Determination of the biaxial strain in the (001) plane yielding a specified minimum direct gap for WMo2TeO12 (I4mm)

Calculations with PBE in Quantum ESPRESSO were used to find the biaxial strain in the (001) plane at which WMo2TeO12 (I4mm) attains a minimum direct gap of 0.47 eV, within 0.03 eV. Results can be obtained at 0, +1, +2 and +3 %, and at no other settings.

At +2 %, the first calculation yielded 0.67 eV.

As the value was too high and the direction of change was not yet known, a second run was made at 0 %. It gave 1.12 eV.

A linear estimate from the last two runs places the target near +2.9 %. The run was made at +3 %, the closest setting available, and gave 0.46 eV.

The target of 0.47 eV was thus met within the tolerance, and no further runs were made.